Among 14 crystals that contain scandium, I searched for one with a formation energy of −2.09 eV/atom, to within 0.09 eV/atom, calculating candidates one by one with LDA in CP2K 2026.2. Earlier calculations give the following mean nearest-neighbour distance for the candidates:

```
candidate      structure  mean nearest-neighbour distance (Å)
Sc2AlInN4           Cmmm                                2.146
ScInSi2O7             C2                                1.705
YSc2N3              Immm                                2.236
Sc2O3           P4_2/mcm                                2.057
Sc2GaInS6             Cm                                2.379
Y2Sc5InN8           C222                                2.223
ScInGe2Sb2Te8        R3m                                2.899
Sc2GaInO6             R3                                2.006
Y2ScInN4            R-3m                                2.320
Sc2Sb2Te3S3           Cm                                2.668
Sc6InN7             R-3m                                2.222
ScInO3              C2/m                                2.034
YScP2             P4/mmm                                2.694
Sc6AlN7             R-3m                                2.182
```

In earlier results for crystals that contain scandium, the mean nearest-neighbour distance and the formation energy mostly rise together, with a larger mean nearest-neighbour distance usually meaning a higher formation energy. This guides my choice. I start with Sc6AlN7, which gives −2.27 eV/atom. The value falls short, so the next candidate is Y2Sc5InN8, with the larger mean nearest-neighbour distance of 2.223 Å. I get −1.99 eV/atom. That is too high, so I take a crystal with a smaller mean nearest-neighbour distance: Sc6InN7, with 2.222 Å. It gives −2.05 eV/atom. That matches the target of −2.09 eV/atom, so the search ends here after three runs.